To find the strain along [100] under uniaxial stress at which the transverse strain of Ba3HfTi2O9 (Cmmm) comes to −0.42 % within 0.04 %, we ran PBE calculations in VASP. Only the settings -2, -1, +1 and +2 % were available for the runs.

At −1 %, the first calculation gave 0.23 %. Because a crystal that is stretched in one direction usually shrinks across it and the last result was too high, the next setting followed directly: +2 %. Its run gave −0.43 %. It lay within the tolerance, and the search stopped there. Between the runs, interpolation placed exactly −0.42 % at about +1.95 %.